The question is at which pressure the minimum direct gap of BAs (zinc blende) reaches 3.348 eV, within 0.006 eV. We answer it with PBEsol calculations in CP2K 2026.2. Only 0, 3, 6, 9 and 12 GPa are possible settings for a run here.

The first run, at 0 GPa, gives 3.263 eV.

The first run used a setting at the end of the range. Its result was too low. Only settings on one side remain. The next run uses 6 GPa. It gives 3.320 eV.

From the last two runs, a straight line gives about 8.9 GPa. Closest available is 9 GPa, which gives 3.347 eV.

This is close enough to 3.348 eV, within the tolerance. The search ends after three runs.